## Setting the biaxial strain in the (100) plane to reach a wanted density for Zn5CdO6 (Cm)

Let us find the biaxial strain in the (100) plane at which Zn5CdO6 (Cm) reaches a density of 5.893 g/cm³, to within 0.005 g/cm³. We try settings one at a time, calculating each with SIESTA 5.4.2 at the AM05 level. For this exercise, a calculation can be done at 0, +0.8, +1.6 and +2.4 %, but not in between or beyond these values.

We start at 0 %. The result is 5.927 g/cm³.

The value so far is too high. Since stretching a crystal usually lowers its density, the next setting should be +0.8 %. It gives 5.890 g/cm³.

This is within the tolerance, so the search ends here.